## SiGeO4 (I-4): finding the biaxial strain in the (110) plane that gives the wanted volume per atom

I wanted the biaxial strain in the (110) plane at which SiGeO4 (I-4) has a volume per atom of 15.21 Å³, to within 0.05 Å³. To find it, I ran r2SCAN in VASP. I have -2.4, -1.2, 0, +1.2 and +2.4 % to choose from when setting up runs, and nothing in between.

First run: 0 %, result 15.33 Å³. The result so far is too high. Since stretching a crystal usually gives it more volume, I moved to -2.4 %, which gives 14.79 Å³. Between -2.4 % and 0 % lies the target, so -1.2 % is next: 15.06 Å³. No available setting hits the target. The results for -1.2 % and 0 % bracket 15.21 Å³, yet both miss the tolerance. I note 0 % as the closest, at 15.33 Å³, and a linear interpolation puts the target at roughly -0.5 %.